This memo describes a search among 14 crystals that contain oxygen for one with a minimum direct gap of 5.65 eV, within 0.10 eV. Candidates are calculated one by one with revPBE in VASP 6.6.1. The calculations were performed on structures that had been relaxed beforehand with PBE.

Each candidate is listed below together with its known mean atomic mass.

```
candidate,mean atomic mass (u)
Al2O3 (R-3),20.39
CsBiO2 (C2/c),93.47
Al2O3 (R3m),20.39
InAu7O4 (C2/m),129.80
Al2O3 (C2/m),20.39
Ba3SrNb2O9 (P6_3/mmc),55.29
SiSn3O8 (P3m1),42.68
RbBiO2 (C2/c),81.61
GaInO3 (R-3c),46.51
Ba2ZrTiO6 (P4/mmm),50.97
LuSc3O6 (R3),40.58
LaTaSn2O6 (C2/m),65.33
Ba2HfTiO6 (P4/mmm),59.70
Ba2TiSnO6 (P4/mmm),53.72
```

The selection relies on a trend seen in earlier results for crystals that contain oxygen: those with a higher mean atomic mass mostly have a smaller minimum direct gap.

The first candidate is CsBiO2, whose minimum direct gap comes out as 2.48 eV. To raise the result, the next crystal has a lower mean atomic mass: Al2O3 (R-3), at 20.39 u. Its calculation gives 5.67 eV. This crystal matches the target of 5.65 eV within the tolerance. The search ends after two runs.